# Target maximum zone-centre phonon frequency without LO shift in crystals of space group I-4m2

Task: find which of 8 crystals of space group I-4m2 has a maximum zone-centre phonon frequency without LO shift of 210 cm⁻¹, within 7 cm⁻¹. Maximum zone-centre phonon frequency without LO shift calculated one candidate at a time with PBEsol+D3(BJ) in SIESTA 5.4.2. From earlier calculations, bulk modulus is already available for each candidate:

| candidate | bulk modulus (GPa) |
|---|---|
| MgCd4Se5 | 56 |
| Cd4HgSe5 | 57 |
| Zn5Te2S3 | 67 |
| Al5As2P3 | 83 |
| Zn2HgTe2Se | 53 |
| Mg2HgTe2Se | 44 |
| Mg4CdSe3S2 | 54 |
| Zn4CdSe3S2 | 74 |

Previous results for crystals of space group I-4m2: higher bulk modulus, mostly higher maximum zone-centre phonon frequency without LO shift. Used to order the candidates.

Began with Zn4CdSe3S2, which gives 321 cm⁻¹. Above target, so lower bulk modulus next: Cd4HgSe5, bulk modulus 57 GPa, gives 211 cm⁻¹. Accepted as the crystal looked for. Total: two runs.